At what pressure does LuNiSb (half-Heusler) reach a minimum direct gap of 1.48 eV, to within 0.01 eV? I run r2SCAN calculations in GPAW to answer that. I can run the calculations at 0, 2, 4 and 8 GPa and at no other settings.

The first run, at 0 GPa, gives 1.32 eV. A value below the target came from the very first run, which used an extreme setting. Only the settings on the opposite side are left, and 2 GPa is tried next, giving 1.35 eV. The last step goes the right way but not far enough, so I move on to 4 GPa. It gives 1.40 eV. From the last two runs, a linear estimate gives about 7.2 GPa. The nearest available setting is 8 GPa, and there I get 1.48 eV. This meets the target 1.48 eV within the tolerance, so no further runs are needed.

I put all the runs described so far into the following table, in the order I made them.

```
pressure (GPa)  minimum direct gap (eV)
0                                  1.32
2                                  1.35
4                                  1.40
8                                  1.48
```